### Finding the biaxial strain in the (110) plane that gives Si (diamond) a set mean nearest-neighbour distance

LAMMPS calculations with Stillinger-Weber guide the search. The target is a mean nearest-neighbour distance of 2.354 Å for Si (diamond), within 0.001 Å. We vary the biaxial strain in the (110) plane. We restrict the search to the settings we can compute, which are 0, +0.75, +1.5 and +2.25 %.

At 0 % the calculation gives 2.352 Å.

Our current result is too low. Because stretching a crystal usually moves its atoms apart, we choose +0.75 % next. That run gives 2.355 Å.

That is close enough to 2.354 Å, and we stop here after two runs.

To hit 2.354 Å exactly, the setting would be about +0.500 %, by interpolation between the runs.